## Searching crystals that contain nitrogen for a given band gap

The runs below search 8 crystals that contain nitrogen for one whose band gap is 3.3 eV, allowing 0.1 eV either way. Each run covers one candidate and uses PBEsol+D3(BJ) in VASP. The geometries were not relaxed with the method used for the values here, but with PBEsol. Below, the candidates are listed with their mean atomic mass, which did not need to be calculated for the search.

```
candidate	structure	mean atomic mass (u)
In2SbN	R3m	91
Cu2SeC2SN2	Pm	36
MgGa2GeN4	I-4	37
Si3Ge3N8	Pm	30
Si2GeN4	P2_1/m	26
Au2SeC2SN2	Pm	70
AlN	wurtzite	20
Ag2SeC2SN2	Pm	47
```

Among crystals that contain nitrogen, earlier results suggest that the band gap mostly falls as the mean atomic mass rises. The search uses this to choose the next candidate.

AlN is calculated first, with a result of 4.1 eV. Too high, so the next choice is Cu2SeC2SN2, whose mean atomic mass is higher (36 u). The result is 2.0 eV. A linear estimate from the last two results places the target near a mean atomic mass of 26 u. The closest remaining candidate is Si2GeN4, at 26 u. It gives 3.6 eV. Drawing a straight line through the last two points gives a mean atomic mass of roughly 28 u for the target, and the nearest remaining candidate, Si3Ge3N8 (30 u), yields 3.3 eV. With 3.3 eV, Si3Ge3N8 reaches the target of 3.3 eV after four runs.